The aim was to find, among 12 films with (10-10) faces, a crystal whose surface energy is 3.011 J/m² to within 0.090 J/m². Each candidate was calculated separately using PET-OMAD-S in UPET.

Listed here is the mean nearest-neighbour distance of each candidate, as obtained in earlier calculations.

| candidate | crystal structure | film | mean nearest-neighbour distance (Å) |
|---|---|---|---|
| WAs(10-10) | wurtzite | 5.2 Å | 2.510 |
| TiPdGe(10-10) | P-62m | 15.1 Å | 2.531 |
| Zr3CN2(10-10) | P-3m1 | 5.6 Å | 2.088 |
| MgSc2N(10-10) | P6_3/mmc | 11.1 Å | 2.390 |
| InCuO2(10-10) | R-3m | 4.8 Å | 1.867 |
| NiAg(10-10) | R-3m | 5.4 Å | 2.471 |
| MgTe(10-10) | wurtzite | 4.0 Å | 2.719 |
| In2S3(10-10) | R-3c | 7.6 Å | 2.477 |
| Al(10-10) | P6_3/mmc | 9.9 Å | 2.818 |
| TaN(10-10) | P-62m | 16.5 Å | 2.072 |
| ZnO(10-10) | wurtzite | 14.2 Å | 1.927 |
| Zn3Cd3TeSe3S2(10-10) | P31m | 12.6 Å | 2.413 |

Earlier results for films with (10-10) faces show that those with a larger mean nearest-neighbour distance mostly have a lower surface energy, and this is used to guide the choice of candidates.

The calculation for Al(10-10), the first candidate, gives 0.966 J/m².

Too low, so Zr3CN2(10-10) was next, as its mean nearest-neighbour distance of 2.088 Å is smaller. The result was 3.005 J/m².

This crystal is therefore the one that was sought.